### Control of the volume per atom of HfB2 (P6/mmm) through the pressure

At what pressure does the volume per atom of HfB2 (P6/mmm) come to 9.728 Å³, within 0.020 Å³? Calculations with PBEsol in VASP provide the answer. Only a fixed set of settings could be run, namely 0, 2.5, 5 and 10 GPa.

The first run, at 10 GPa, gave 9.394 Å³.

It is known that pressure lowers the volume per atom. Because the current value was too low, this pointed to 2.5 GPa as the next setting, and the run there gave 9.641 Å³.

According to a linear estimate, the target lies at about -0.1 GPa. The run at 0 GPa, as close to this as the settings allow, gave 9.731 Å³.

This is within the tolerance, so the search ended there after three runs.